Using the unnamed code with PBE, several runs were made to find the thickness of a film with (110) faces at which CdTe (zinc blende) has a band gap of 1.16 eV, allowing a difference of 0.02 eV. Only a fixed set of settings is available for the runs, namely 7, 9.4, 11.7 and 14 Å.

A first run is made at 7 Å, and it gives 1.47 eV.

Since the first result was too high and it came from the setting at the very end of the range, the search had to move in the only direction left. This led to 11.7 Å, which gave 1.25 eV.

The direction was right, but the step was not large enough, so 14 Å is tried next and gives 1.16 eV.

Since this lies within the tolerance, no further runs are needed.